Using PBEsol in VASP 6.6.1, we calculate the effective hole mass of 17 crystals that contain calcium one after another until one reaches 1.2 mₑ within 0.1 mₑ.

We collect the band gap of the candidates, taken from earlier calculations, in the following table.

```
candidate      structure  band gap (eV)
CaScBiTe2Se2        P2/m           0.55
CaAlPO            P6_3mc           2.24
CaZr2PbO6          I-42m           3.28
CaZnCdSe3           P3m1           0.91
CaMgAsBr            Pmm2           0.99
CaGaInTe4            I-4           0.63
Ca6SnO8            Fm-3m           3.25
BaCa2P2           Cmc2_1           0.71
SrCaC2O6             R-3           4.94
CaY2Se4           spinel           2.04
Sr3CaSe4           Pm-3m           1.99
Ca4ZnO5             R-3m           3.24
Ca2GeO4           I4/mmm           3.22
CaTi2PbO6           Imm2           1.78
Ca2MgAs2H4O10        P-1           3.93
Ca3In2P4            Pnnm           0.70
CaAg2S2            P-3m1           0.77
```

Among crystals that contain calcium, a larger band gap mostly goes with a larger effective hole mass in earlier results. We use this trend to choose the next candidate. A first calculation for Ca4ZnO5 gives 0.9 mₑ. Since the result is too low, the next candidate has a larger band gap. For Ca2MgAs2H4O10 (3.93 eV), we obtain 3.2 mₑ. The last two results place the target at a band gap of about 3.33 eV on a straight line. Nearest among the remaining crystals is CaZr2PbO6 (3.28 eV), which gave 1.2 mₑ. The result identifies this crystal as the one sought.